**The electron affinity across sheets that contain sulfur and the search for a target value**

We ask which of 14 sheets that contain sulfur has an electron affinity of 5.35 eV, within 0.08 eV, and calculate the electron affinity one candidate at a time with rev-vdW-DF2 in Quantum ESPRESSO.

The following table collects the band gap of the candidates, taken from earlier calculations.

| candidate | form | band gap (eV) |
|---|---|---|
| PtSn2S6 | single layer | 1.417 |
| CoSbS3 | single layer | 0.299 |
| Hf2SnS6 | 2 layers | 0.901 |
| Pb3SO6 | 2 layers | 2.862 |
| Hf3Se5S | single layer | 0.710 |
| Bi2S3 | 2 layers | 0.730 |
| WS3 | 3 layers | 0.979 |
| SnSO4 | 2 layers | 3.861 |
| Sn2SbS2I3 | single layer | 1.149 |
| PtSeS | 2 layers | 0.528 |
| Sb2S3 | 3 layers | 0.399 |
| W2Te3S | single layer | 1.131 |
| HfSnS4 | single layer | 0.267 |
| Ge2Sb2S5 | turned 180°, S over S | 0.657 |

Earlier results for sheets that contain sulfur show that those with a larger band gap mostly have a smaller electron affinity. This guides the choice of candidates. For PtSeS, the first candidate, we obtain an electron affinity of 4.94 eV. Since the value lies below the target, we choose a smaller band gap and calculate HfSnS4 (0.267 eV), which gives 6.46 eV. A linear estimate from the last two results suggests a band gap of about 0.458 eV. Among those left, Sb2S3 is closest with 0.399 eV. Its result is 5.40 eV. The search therefore ends with this crystal after three runs.